## Li2AlRh (F-43m): setting the density by varying the strain along [110] under uniaxial stress

For Li2AlRh (F-43m), the strain along [110] under uniaxial stress is sought at which the density comes to 4.424 g/cm³ (within 0.004 g/cm³). Calculations with r2SCAN in GPAW were used for this. Only a fixed set of settings can be used for the runs, namely 0, +1.2, +2.4 and +3.6 %.

At 0 %, a value of 4.479 g/cm³ is obtained. The value so far is too high. Since stretching a crystal usually lowers its density, the next run uses +1.2 %, which gives 4.452 g/cm³. A linear estimate from the last two runs puts the target at about +2.4 %. The closest setting available, +2.4 %, was used and gives 4.424 g/cm³. That lies within the tolerance, and no further runs were needed.